**Screening crystals that contain nitrogen for a chosen minimum direct gap**

The task: find which of 15 crystals that contain nitrogen reaches a minimum direct gap of 2.069 eV, within 0.200 eV, calculating one candidate at a time with LDA in GPAW.

Known values of mean nearest-neighbour distance from earlier calculations:

\begin{tabular}{lrr}
\hline
candidate & structure & mean nearest-neighbour distance (Å) \\
\hline
GaInN2 & I-42d & 2.0045 \\
Ca3PN & Pm-3m & 2.5007 \\
Si2N2O & Cmc2\_1 & 1.6666 \\
Y3GaN4 & P-4m2 & 2.1465 \\
HfSiN2O & Cc & 1.7199 \\
Al3BN4 & P3m1 & 1.7496 \\
CaCN2 & R-3m & 1.5220 \\
Ge3Sn3N8 & Pm & 1.8967 \\
ZnGeN2 & R-3m & 2.0589 \\
ScAlInN3 & P3m1 & 2.1502 \\
Hf2CN4 & P-3m1 & 1.7014 \\
ZrTiI2N2 & Pmm2 & 2.3082 \\
ZnSiN2 & R3m & 1.7666 \\
GaH2N & P3m1 & 1.3182 \\
KNaH4N2 & Pm & 1.3930 \\
\hline
\end{tabular}

The choice is guided by earlier results for crystals that contain nitrogen: where the mean nearest-neighbour distance is larger, values of minimum direct gap are mostly lower. For Ca3PN, the first candidate, the minimum direct gap is 0.634 eV. That is too low, so a crystal with a smaller mean nearest-neighbour distance comes next: ScAlInN3, with 2.1502 Å. It gives 2.182 eV. This is the crystal that was looked for, and the search ends.